# Al5GaAs3P3 (P3m1): volume per atom against biaxial strain in the (0001) plane

At which biaxial strain in the (0001) plane does the volume per atom of Al5GaAs3P3 (P3m1) reach 21.86 Å³, within 0.07 Å³? Calculations with PET-OMat-S in UPET answer this. The choice of setting is limited to -2, -1, 0, +1 and +2 %.

At 0 %, the first run gives 22.19 Å³. The result is too high. Recall that stretching a crystal usually gives it more volume. We therefore try -2 % and get 21.52 Å³. The last two runs give a straight line. It reaches the target at about -1.0 %. We run at -1 %, the nearest setting, and get 21.85 Å³. This is within the tolerance of the target value. We stop here after three runs.

Here are all the runs, in the order in which they were made.

| strain (%) | volume per atom (Å³) |
|---|---|
| 0 | 22.19 |
| -2 | 21.52 |
| -1 | 21.85 |